### Locating a crystal with a given band gap among crystals that contain zinc

We have 12 crystals that contain zinc and want one with a band gap of 3.2 eV, give or take 0.1 eV. The band gap is obtained from r2SCAN calculations in VASP, for one candidate after another. The crystal structures had been relaxed beforehand with a different method, PBE.

The mean atomic mass is already known for every candidate and is listed below.

```
candidate,mean atomic mass (u)
ZnCdO2 (Pmn2_1),52.4
ZnCdHgTe3 (Cc),126.9
Mg3ZnO4 (P4/mmm),25.3
ZnCu (CsCl type),64.5
ZnPt3 (Cu3Au type),162.7
Zn4Bi2S (P4/mmm),101.6
ZnO (rock salt),40.7
Zn2SeS (P3m1),60.4
Sc2Zn2O5 (P6_3/mmc),33.4
Zn3Sn3As4 (P-42m),85.2
HgZnTe2 (P3m1),130.3
Mg3Zn2O5 (I4/mmm),28.4
```

We choose with a rule drawn from earlier results for crystals that contain zinc: a higher mean atomic mass mostly means a smaller band gap.

1. The first candidate is Zn4Bi2S, with a band gap of 0.0 eV.
2. The result lies below the target. We therefore move to Mg3ZnO4, with a lower mean atomic mass of 25.3 u, and obtain 3.2 eV.

That matches 3.2 eV within the tolerance, so this crystal is the one sought, found after two runs.